Among 9 crystals that contain thorium, the one sought has an effective electron mass of 0.47 mₑ, allowing 0.05 mₑ. Its effective electron mass is obtained candidate by candidate with r2SCAN in the unnamed code. Each candidate's band gap, taken from earlier calculations, is shown in the following table.

```
candidate     structure  band gap (eV)
ThZr2O6            C2/m           5.02
ThNiSn     half-Heusler           0.45
ThPdSn     half-Heusler           0.43
ThGeO4           I4_1/a           4.88
ThCs2F6           P-62m           7.02
ThRbCuS3           Cmcm           2.28
ThSn2O6           P-31m           3.99
ThO2           fluorite           4.91
Th4Se3SO4          I4mm           1.31
```

For crystals that contain thorium, earlier results show that the effective electron mass is mostly larger where the band gap is larger. This rule guides which candidate comes next.

The search opens with ThRbCuS3, whose effective electron mass comes out as 1.05 mₑ.

With the result too high, ThPdSn is chosen for its smaller band gap of 0.43 eV. It returns 0.27 mₑ.

The last two points, taken on a straight line, suggest a band gap of about 0.90 eV. The best remaining match is Th4Se3SO4, with 1.31 eV, and its result is 0.50 mₑ.

The search ends here, since this crystal meets the target of 0.47 mₑ.